## Searching crystals that contain lanthanum for a target formation energy

Calculations with SevenNet 0.13.0 at the SevenNet-l3i5 level are applied to 12 crystals that contain lanthanum, one at a time, to find a crystal whose formation energy is −2.99 eV/atom within 0.10 eV/atom. The table below gives the mean atomic mass of each candidate, which is known beforehand.

```
candidate	structure	mean atomic mass (u)
La2ScS3	Immm	69.8
KLaZr2O6	Fm-3m	45.6
LaOs3Si2	P6/mmm	127.6
LaAlO3	I4/mcm	42.8
LaScTa2O8	C222	56.1
La2YAl3O9	P-3m1	39.4
La2LuYO6	Pm	63.8
La9Pd4Pt2	P1	137.7
LaSc2BiO6	P3m1	53.4
NaLaTa2O6	P4/mmm	62.0
LaTaO4	P-4m2	64.0
LaCu5	P6/mmm	76.1
```

The choice of candidates was guided by earlier results for crystals that contain lanthanum, in which a higher mean atomic mass is mostly accompanied by a higher formation energy. The first candidate is La2LuYO6, whose formation energy comes out as −3.47 eV/atom. Because the last value is too low, LaCu5 is chosen next for its higher mean atomic mass of 76.1 u, yielding −0.17 eV/atom. A straight line through the last two results puts the target at a mean atomic mass of about 65.6 u. Of the remaining candidates, LaTaO4 comes nearest with 64.0 u, and it gives −2.91 eV/atom. This value matches the target of −2.99 eV/atom within the tolerance, so this crystal is the one sought.